**Strain along [111] under uniaxial stress as a means to set the volume per atom of Ba2TaBiO6 (Fm-3m)**

Using Quantum ESPRESSO with PBEsol, we search for the strain along [111] under uniaxial stress that brings the volume per atom of Ba2TaBiO6 (Fm-3m) to 15.81 Å³ within 0.01 Å³. Calculations are available only at 0, +1, +2 and +3 %.

At 0 %, the result is 15.73 Å³. The current value is too low, and stretching a crystal usually gives it more volume. The search therefore moves to +1 %, with 15.77 Å³. Linear estimation puts the target at about +2.0 %. The nearest setting available is +2 %, giving 15.81 Å³. The result lies within tolerance, so the search stops after three runs.